For InAu3Sn4 (P-3m1), we search for the biaxial strain in the (11-20) plane that gives a density of 10.450 g/cm³ within 0.007 g/cm³. The calculations use LDA in SIESTA. The available settings are -2.25, -1.5, -0.75 and 0 %, and no others.

A first calculation at 0 % gives 10.403 g/cm³. So far the result is too low, and stretching a crystal usually lowers its density. The search therefore continues with −1.5 % and obtains 10.496 g/cm³. A linear estimate from the last two runs places the target near −0.76 %. We run at −0.75 %, the closest setting available, and obtain 10.446 g/cm³. The result meets the target within the tolerance, and the search stops after three runs.